Calculations with PBE+D3 in CP2K are made for one candidate at a time to find which of 11 crystals of space group Cm has a formation energy of -0.313 eV/atom to within 0.040 eV/atom. The volume per atom of each candidate is known from earlier calculations and is listed below.

\begin{tabular}{lr}
\hline
candidate & volume per atom (Å³) \\
\hline
Zn3CdHg2Te6 & 31.890 \\
Zn3CdHg2O6 & 14.729 \\
Ga2BSbAs2 & 21.650 \\
Zn3CdHg2S6 & 22.412 \\
Ge7Sn & 25.392 \\
Sb4Te3Se2S & 29.814 \\
Al4GaInN6 & 11.518 \\
BiSbS3 & 25.378 \\
Al4SbAs2P & 23.924 \\
Zn3CdHg2Se6 & 25.835 \\
AlGa2InSe6 & 23.916 \\
\hline
\end{tabular}

The choice of candidates follows a trend seen earlier for crystals of space group Cm. Where the volume per atom is larger, the formation energy is mostly higher as well.

Run 1: Ge7Sn, 0.029 eV/atom.

The result is too high. Zn3CdHg2S6, with a smaller volume per atom (22.412 Å³), follows and gives -0.600 eV/atom.

Linear estimate from the last two points: volume per atom about 23.772 Å³. The closest remaining candidate is AlGa2InSe6, at 23.916 Å³, which yields -0.540 eV/atom.

Below target. The next candidate, BiSbS3, has a larger volume per atom of 25.378 Å³ and returns -0.318 eV/atom.

This crystal meets the target, and no further candidates need to be checked.